This search determined the biaxial strain in the (001) plane at which the volume per atom of NiAs2 (Pnnm) equalled 17.11 Å³ within 0.02 Å³, using PBE in VASP. At no setting other than 0, +0.8, +1.6 and +2.4 % was a run possible.

Starting at 0 %, the calculation returned 16.71 Å³. It was known that stretching a crystal usually gives it more volume. As the value was too low, +0.8 % was chosen next, and it gave 16.86 Å³.

A straight line through the last two runs reached the target at about +2.13 %. The nearest available setting, +2.4 %, gave 17.10 Å³. This lay within the tolerance, and no further settings were tried.